One at a time, 13 crystals that contain nitrogen are calculated with PBEsol in Quantum ESPRESSO until one shows a formation energy of -1.0888 eV/atom, within 0.0600 eV/atom. For each candidate, earlier calculations give the mean nearest-neighbour distance shown in the table.

```
candidate	structure	mean nearest-neighbour distance (Å)
SiC3N4	Pm	1.49
Al2InSi3C3N3	P31m	1.87
Nb2CrCN2	Immm	2.12
FeCoN2	P-4m2	1.80
MnSiN2	P3m1	1.77
Ti2Nb3N5	I4/mmm	2.13
Ta2NbCN2	P-6m2	2.22
LiZnN	half-Heusler	2.10
Hf2TiCN2	P-3m1	2.21
Ga5P4N	Imm2	2.20
Sc4AlN5	I4/m	2.15
ScAl2InN4	R-3m	2.12
Sr2HN	R-3m	2.62
```

For crystals that contain nitrogen, earlier results indicate that the formation energy is mostly lower where the mean nearest-neighbour distance is larger. The search uses this as a guide.

The first candidate is Al2InSi3C3N3, and its formation energy comes out as -0.6230 eV/atom. Since the result is too high, the next candidate has a larger mean nearest-neighbour distance. This is LiZnN, at 2.10 Å, and it gives -0.3550 eV/atom. With LiZnN, the result moved further from the target, against the guide, so the mean nearest-neighbour distance alone does not settle the matter. The search goes on. With the result above the target, Ta2NbCN2 is chosen for its larger mean nearest-neighbour distance of 2.22 Å. It gives -1.0296 eV/atom. The crystal thus meets the target within the tolerance, and the search ended.